Out of 13 crystals that contain lanthanum, we want the one with a mean nearest-neighbour distance of 2.7652 Å, within 0.0300 Å. Candidates are calculated in turn with PBEsol, using Quantum ESPRESSO.

We already have the mean atomic mass of each candidate, shown below.

<table>
<tr><th>candidate</th><th>structure</th><th>mean atomic mass (u)</th></tr>
<tr><td>KLaRu2O6</td><td>P4/mmm</td><td>48</td></tr>
<tr><td>La2O3</td><td>Ia-3</td><td>65</td></tr>
<tr><td>NaLaCd4P4</td><td>P2/m</td><td>74</td></tr>
<tr><td>La2AlGaO6</td><td>P4/mmm</td><td>47</td></tr>
<tr><td>LaNbO4</td><td>C2/c</td><td>49</td></tr>
<tr><td>LaCoAsO</td><td>P4/nmm</td><td>72</td></tr>
<tr><td>BaLa2Cu2O6</td><td>I4/mmm</td><td>58</td></tr>
<tr><td>LaTiAlSnO6</td><td>F-43m</td><td>43</td></tr>
<tr><td>LaIr2</td><td>cubic Laves</td><td>174</td></tr>
<tr><td>LaZn2</td><td>Imma</td><td>90</td></tr>
<tr><td>La2Y2Si3</td><td>P-6m2</td><td>77</td></tr>
<tr><td>LaSBr</td><td>P4/nmm</td><td>84</td></tr>
<tr><td>LaSn2</td><td>Cmmm</td><td>125</td></tr>
</table>

In earlier results for crystals that contain lanthanum, the mean nearest-neighbour distance was mostly larger where the mean atomic mass was higher. This tells us which candidate to try next.

Starting with LaSn2, we get 3.2067 Å. Too high, which points to a lower mean atomic mass. LaSBr, at 84 u, gives 2.8902 Å. Fit a straight line to the last two results and the target falls at a mean atomic mass of roughly 68 u. We take La2O3, with 65 u, and get 2.4004 Å. Drawing a line through the last two points, the target sits near a mean atomic mass of 79 u. La2Y2Si3 comes closest with 77 u and gives 2.7548 Å. That is close enough to 2.7652 Å. This crystal is the answer, and the search took four runs.